**Screening crystals that contain phosphorus for a wanted band gap**

Goal: among 12 crystals that contain phosphorus, find one with a band gap of 0.53 eV (tolerance 0.10 eV). Each candidate is calculated separately in GPAW at the GLLB-SC level. The crystal structures were relaxed beforehand with PBE. Already available for all candidates is the mean atomic mass:

```
candidate    structure  mean atomic mass (u)
GaBP2            P-4m2                    36
AlGaIn2P4           Pm                    56
GaCuPCl            R3m                    50
In4AsP3           Amm2                    78
GaBP2             P3m1                    36
Ga4As3P           Amm2                    67
AlIn2P3          I-4m2                    58
Ga3InAsP3         Amm2                    61
Ca2PI             R-3m                    60
AlP        zinc blende                    29
PBrF4           P4/nmm                    31
In3AsP2           P3m1                    80
```

Among crystals that contain phosphorus, a higher mean atomic mass mostly goes with a smaller band gap, according to earlier results. The choice follows this.

Beginning with GaBP2 (P3m1) gives 0.79 eV.

The result is above target. Next comes GaCuPCl, whose mean atomic mass is higher at 50 u, and it gives 2.68 eV.

The rule of thumb fails for GaCuPCl: its result lies further off. The mean atomic mass is only a rough guide. To bring the value down, In4AsP3 is chosen (mean atomic mass 78 u, higher). Result: 0.70 eV.

Drawing a straight line through the two latest points gives a mean atomic mass of roughly 80 u. In3AsP2, with 80 u, is nearest and yields 0.55 eV.

Done after four runs. In3AsP2 gives 0.55 eV, close enough to 0.53 eV.